## Locating the pressure at which AlCuRuW (Pmmm) attains a required lattice parameter a

Using VASP with PBE, we determined which pressure brings the lattice parameter a of AlCuRuW (Pmmm) to 2.9730 Å, allowing a deviation of 0.0010 Å. Runs are available at 0, 2.5, 5 and 7.5 GPa and at no other settings.

The first run, at 5 GPa, gives 2.9645 Å.

The current value is too low. As pressure usually shortens the lattice parameters, the appropriate next setting is 0 GPa, and this yields 2.9819 Å.

The last two values, joined by a straight line, point to about 2.6 GPa. Since 2.5 GPa is the closest available setting, it was used next and gives 2.9730 Å.

With the target of 2.9730 Å now matched within the tolerance, the search ends after three runs.

The runs discussed in this section are tabulated below in order of execution.

```
pressure (GPa),a (Å)
5,2.9645
0,2.9819
2.5,2.9730
```